### Band gap across crystals of four elements: search for a target value

Using VASP with TPSS, candidates from 10 crystals of four elements are calculated one by one until one has a band gap of 0.46 eV within 0.10 eV. Structures used here were relaxed beforehand with PBEsol. For guidance, the known mean atomic mass of each candidate appears in the following table.

```
candidate           mean atomic mass (u)
WGe2PbO8 (Cmm2)                    55.36
BaV2Ni2O8 (R-3)                    37.28
Ba2NbFeO6 (P4/mmm)                 51.94
YScGaAu (P-43m)                   100.14
K5PS4Cl2 (Amm2)                    35.47
BePbSeS (P3m1)                     81.81
Zn4HgSe2S3 (Cm)                    71.62
Y2CdPdSn4 (P4/mmm)                108.94
GaInSbN (Pmm2)                     80.08
Sc2TaNbO8 (P2)                     40.98
```

Among crystals of four elements, earlier results show that a higher mean atomic mass mostly goes with a smaller band gap, and the choice follows this.

The first candidate is Sc2TaNbO8, and its band gap comes out as 3.80 eV.

With the value too high, YScGaAu is tried next for its higher mean atomic mass of 100.14 u. Result: 0.00 eV.

Below target, so the search moves to a lower mean atomic mass: BePbSeS at 81.81 u gives 0.46 eV.

The search ends here, after three runs: this crystal meets the target, 0.46 eV.